The strain along [11-20] under uniaxial stress at which the volume per atom of TaPt2Se4S2 (P3m1) equals 21.304 Å³ within 0.007 Å³ is sought. Calculations are carried out with r2SCAN+D3(BJ) in VASP 6.6.1. Runs are restricted to the settings -1, 0, +1 and +2 %.

The search is started at +1 %, where 21.266 Å³ is found.

The value obtained so far is too low. Since stretching a crystal usually gives it more volume, the next run is made with +2 %, which gives 21.306 Å³.

With this result inside the tolerance, the search is complete after two runs.

For a result of exactly 21.304 Å³, interpolation between the runs gives a setting of approximately +1.95 %.